**Finding the share of Pb replaced by Ag that gives PbO (P4/nmm) a chosen lattice parameter a**

Our question: at what share of Pb replaced by Ag does the lattice parameter a of PbO (P4/nmm) reach 4.0579 Å, within 0.0040 Å? We answer it with rev-vdW-DF2 calculations in VASP. We can only run the calculation at a fixed set of settings. These are 0, 6.25, 12.5 and 25 %.

We start at 12.5 %. The result is 4.0678 Å. The value is above the target. With a single point we cannot yet see the direction. We try 0 %. The result is 4.0326 Å. Draw a straight line through the last two runs. It reaches the target at about 9.0 %. The nearest available setting is 6.25 %. It gives 4.0497 Å. Neither 6.25 % nor 12.5 % works. They are neighbouring settings, and the target of 4.0579 Å lies between their results, but outside the tolerance of each. The best we can offer is 6.25 %, with 4.0497 Å. A straight line between the two points crosses the target at about 9.1 %.